**A target maximum zone-centre vibration frequency for Si (diamond): search over the share of Si replaced by Ge**

The share of Si replaced by Ge is sought at which the maximum zone-centre vibration frequency of Si (diamond) reaches 398.3 cm⁻¹, within 6.0 cm⁻¹. This is answered by calculations with PBE in CP2K. Only the settings 0, 12.5, 50 and 75 % are available for runs.

First, 12.5 % is tried. It gives 494.9 cm⁻¹. This is too high. From one run, the direction is not known. So a second run is made at 75 %. It gives 383.9 cm⁻¹.

Between 12.5 % and 75 %, the target is crossed. Next, 50 % is chosen. The result is 400.4 cm⁻¹. The target of 398.3 cm⁻¹ is therefore reached within the tolerance. The search stops here. The exact target, 398.3 cm⁻¹, is expected at about 53.2 % by interpolation between the runs.